Point defects in crystals that contain silicon: looking for a chosen substitution energy

The question now is which of 11 point defects in crystals that contain silicon has a substitution energy of 3.16 eV, to within 0.10 eV. I calculate the substitution energy with PBEsol in VASP 6.6.1, one candidate at a time.

Here is the change in volume per atom of each candidate, as found in earlier calculations.

```json
[
  {"candidate": "Al2SiO5", "crystal structure": "Pnnm", "defect": "Ga-doped, cell of 32 atoms", "change in volume (%)": 1.1},
  {"candidate": "NiSi3P4", "crystal structure": "Fmm2", "defect": "As-doped, +0.75% biaxial strain in the (110) plane, cell of 32 atoms", "change in volume (%)": 0.4},
  {"candidate": "VSi3C4", "crystal structure": "P3m1", "defect": "P-doped, cell of 32 atoms", "change in volume (%)": 3.6},
  {"candidate": "TiSiO4", "crystal structure": "F-43m", "defect": "V-doped, cell of 24 atoms", "change in volume (%)": 3.2},
  {"candidate": "SiSn", "crystal structure": "zinc blende", "defect": "B-doped, cell of 32 atoms", "change in volume (%)": -4.8},
  {"candidate": "SiSn5C6", "crystal structure": "P31m", "defect": "P-doped, cell of 36 atoms", "change in volume (%)": 3.3},
  {"candidate": "CoNiSi4", "crystal structure": "P4/mmm", "defect": "Mn-doped, cell of 24 atoms", "change in volume (%)": 0.7},
  {"candidate": "Si2GeN4", "crystal structure": "Cc", "defect": "C-doped, cell of 28 atoms", "change in volume (%)": 1.2},
  {"candidate": "Si2GeSn", "crystal structure": "R3m", "defect": "Sb-doped, cell of 28 atoms", "change in volume (%)": -0.1},
  {"candidate": "Si2GeSnC2", "crystal structure": "P3m1", "defect": "Ga-doped, cell of 24 atoms", "change in volume (%)": -0.8},
  {"candidate": "Nb4NiSi", "crystal structure": "P4/mcc", "defect": "Cu-doped, cell of 24 atoms", "change in volume (%)": 0.3}
]
```

I rely on a pattern seen earlier for point defects in crystals that contain silicon: those with a larger change in volume per atom mostly show a higher substitution energy.

My first choice is Ga-doped Al2SiO5, with a result of 3.05 eV. That is too low, so I turn to a crystal with a larger change in volume per atom: C-doped Si2GeN4, at 1.2 %. It gives 3.18 eV. With 3.18 eV, C-doped Si2GeN4 meets the target. I needed two runs to get there.